Which of 12 crystals with the Heusler structure that contain nickel has a formation energy of -0.3779 eV/atom, within 0.0300 eV/atom? The formation energy is calculated for one candidate at a time with r2SCAN in VASP 6.6.1.

Each candidate's mean atomic mass is already available, as listed here.

| candidate | mean atomic mass (u) |
|---|---|
| MgNi2Sn | 65 |
| NiAu2Sn | 143 |
| NiCu2Sn | 76 |
| Al2NiMo | 52 |
| TiAlNi2 | 48 |
| Ni2PdSn | 86 |
| ZnNi2Pb | 97 |
| Al2CoNi | 43 |
| Ni2CuSn | 75 |
| NiPd2Sn | 98 |
| TiNi2Sn | 71 |
| LiGa2Ni | 51 |

Within crystals with the Heusler structure that contain nickel, earlier results link a higher mean atomic mass to a higher formation energy in most cases. This points the search to the next candidate.

The calculation for NiPd2Sn, the first candidate, gives -0.2993 eV/atom. Too high. The next candidate should have a lower mean atomic mass, so we take Ni2PdSn (86 u). Its result is -0.2030 eV/atom. The calculation for Ni2PdSn moved away from the target. The mean atomic mass is therefore not the only guide, but the search goes on. Since the value exceeds the target, MgNi2Sn follows, with a lower mean atomic mass of 65 u. It yields -0.2521 eV/atom. This is too high, so a crystal with a lower mean atomic mass is next: LiGa2Ni, with 51 u. It gives -0.3898 eV/atom. The search stops here, since this crystal meets the requirement. It took four runs.